The question considered here is at which pressure the volume per atom of TiFe2BiO6 (R3) reaches 10.939 Å³, to within 0.060 Å³. It is answered by calculations with PET-OMat-S in UPET 0.3.1. Only the settings 0, 3, 6, 9 and 12 GPa are accessible to calculation.

The first run, at 0 GPa, gives 12.152 Å³. At this stage the result is too high. It is known that pressure lowers the volume per atom, and the search therefore moves to 6 GPa, where the value is 11.657 Å³. A straight line through the last two runs reaches the target at about 14.7 GPa. The nearest available setting is 12 GPa, which gives 10.909 Å³. The result is thus close enough to the target, and the search is complete after three runs.